# CuBr (zinc blende): setting the volume per atom by strain along [110] under uniaxial stress

Sought here is the strain along [110] under uniaxial stress that gives CuBr (zinc blende) a volume per atom of 21.825 Å³ within 0.006 Å³. The values come from PBEsol in VASP 6.6.1. Runs are possible only at -0.8, 0, +0.8 and +1.6 %.

Starting at -0.8 % yields 21.780 Å³. The value so far is too low. Since stretching a crystal usually gives it more volume, the next run moves to 0 %, which gives 21.822 Å³. This falls within the tolerance, so the search for 21.825 Å³ ends with two runs.